## Searching crystals that contain zinc for a given heat capacity at 300 K

The question is which of 9 crystals that contain zinc has a heat capacity at 300 K of 20.51 J/(K·mol of atoms), within 0.06 J/(K·mol of atoms). I calculated the heat capacity at 300 K with PBEsol in VASP, one candidate at a time.

For each candidate, the volume per atom is already available from earlier calculations:

| candidate | volume per atom (Å³) |
|---|---|
| ZnCdSe2 (Cm) | 25.21 |
| Zn2HgSe2S (I-4m2) | 23.28 |
| Zn3BeTe4 (P-43m) | 26.41 |
| ZnCd2Te2Se (P3m1) | 30.07 |
| Zn3CdO4 (Cm) | 12.87 |
| K4ZnP2 (R-3m) | 33.30 |
| MgZnTe2 (P-4m2) | 30.62 |
| MgZn2Te3 (P3m1) | 29.68 |
| Zn2CdS3 (P3m1) | 20.99 |

What helps here is that, in earlier results for crystals that contain zinc, a larger volume per atom has mostly come with a higher heat capacity at 300 K. So the volume per atom can guide which one to check.

The first candidate is K4ZnP2, and its heat capacity at 300 K comes out at 24.52 J/(K·mol of atoms).

Since the result is above the target, I picked a crystal with a smaller volume per atom, Zn3CdO4 with 12.87 Å³, and got 20.53 J/(K·mol of atoms).

This one meets the target of 20.51 J/(K·mol of atoms), so the search ends here after two runs.